Setting the strain along [0001] under uniaxial stress to get the target band gap for Mo2TeSe3 (P3m1)

I wanted to find the strain along [0001] under uniaxial stress at which Mo2TeSe3 (P3m1) has a band gap of 0.592 eV (tolerance 0.009 eV), so I ran SIESTA 5.4.2 with LDA at several settings. Runs are possible only at -1.5, -0.75, 0, +0.75 and +1.5 %.

I began with 0 %, which gave 0.501 eV.

The value was below the target. Since a single run doesn't show the direction, I made a second one at -0.75 %, which gave 0.454 eV.

Following a straight line through the last two results, I expected the target near +1.45 %. So I tried +1.5 %, the nearest setting, and got 0.593 eV.

That falls within the tolerance, so I did not need further runs. It took three runs in all.